Finding the strain along [0001] under uniaxial stress that gives CdSnPb2Se4 (R3m) a set density

The question is which strain along [0001] under uniaxial stress brings the density of CdSnPb2Se4 (R3m) to 7.470 g/cm³, within 0.004 g/cm³. Each run uses SCAN+rVV10 in VASP. Runs can be made at -1.6, -0.8, 0, +0.8 and +1.6 % and at no other settings.

A first calculation at 0 % yields 7.453 g/cm³.

The value so far is too low. Since stretching a crystal usually lowers its density, the next run uses -0.8 %, which gives 7.469 g/cm³. That is close enough to 7.470 g/cm³, within tolerance, so no further run is made.